The task is to find which of 10 crystals of space group P4mm has an elastic constant C44 of 126.1 GPa, to within 2.0 GPa. We work through the candidates one by one. The calculations use PET-OMat-S in UPET 0.3.1.

We already have the volume per atom for each candidate from earlier calculations. Here they are.

```json
[
  {"candidate": "Fe2Ni3Pt3", "volume per atom (Å³)": 13.0},
  {"candidate": "Zr2TaWN2", "volume per atom (Å³)": 14.7},
  {"candidate": "YScIn2N4", "volume per atom (Å³)": 13.2},
  {"candidate": "MnFe2Ni8Pd", "volume per atom (Å³)": 11.5},
  {"candidate": "TiTaRhRu", "volume per atom (Å³)": 15.4},
  {"candidate": "AlRhRuMo", "volume per atom (Å³)": 14.2},
  {"candidate": "TiCuPtW", "volume per atom (Å³)": 14.9},
  {"candidate": "Ti2CoCu", "volume per atom (Å³)": 13.8},
  {"candidate": "Al7Ni2Cu3Ru2", "volume per atom (Å³)": 13.0},
  {"candidate": "CrFeNiPt", "volume per atom (Å³)": 12.6}
]
```

Among crystals of space group P4mm, a larger volume per atom mostly goes with a lower elastic constant C44. This is known from earlier results. It guided my choice.

Our first candidate is Ti2CoCu, with a calculated elastic constant C44 of 82.6 GPa. That value is too low. We move to a smaller volume per atom and take CrFeNiPt, whose volume per atom is 12.6 Å³. The result is 127.3 GPa. The value is close enough to 126.1 GPa. This crystal is the answer.